Take LaInO3 (Pnma). We change its share of In replaced by Sc until the mean nearest-neighbour distance is 2.183 Å, within 0.004 Å. The calculations are PBE, done in SIESTA 5.4.2. There are runs at 0, 25, 50, 75 and 100 %. Those are the only settings we can use.

Start with 75 %. The value comes out at 2.173 Å. This falls short. One run cannot show the direction, so we check 25 %. It gives 2.212 Å. The target lies between the results at 25 % and 75 %. So we try 50 %, which is in between. It gives 2.182 Å. That is close enough to the target. The search took three runs.